Here the question is at which pressure the density of SrCaRu2O6 (I-42m) comes to 6.264 g/cm³ (within 0.020 g/cm³). Calculations with PET-OMat-S in UPET provide the answer. Runs are available at 0, 4, 8 and 12 GPa and at no other settings.

The first run, at 0 GPa, gives 5.867 g/cm³. The value so far is too low. Since pressure raises the density, the next run moved to 8 GPa, which gave 6.133 g/cm³. A straight line through the last two runs reaches the target at about 11.9 GPa. The nearest available setting is 12 GPa, which gives 6.254 g/cm³. This meets the target of 6.264 g/cm³ within the tolerance, which concludes the search.